# Finding the pressure that gives CaCd2P2 (P-3m1) a chosen band gap

The aim here is to find the pressure at which CaCd2P2 (P-3m1) has a band gap of 1.268 eV, within 0.010 eV. The band gap was calculated with PBE+D3 in GPAW 26.7.0. Before these calculations, the structures were relaxed with a different method, PBEsol. The setting can take only the values 0, 1.5, 3 and 6 GPa, and no other values were available for the calculations.

A first run at 3 GPa gives 1.146 eV. The value is below the target. Since one run alone cannot tell us which way to go, we tried 6 GPa next and obtained 1.264 eV. The result falls within the tolerance, which completes the search after two runs.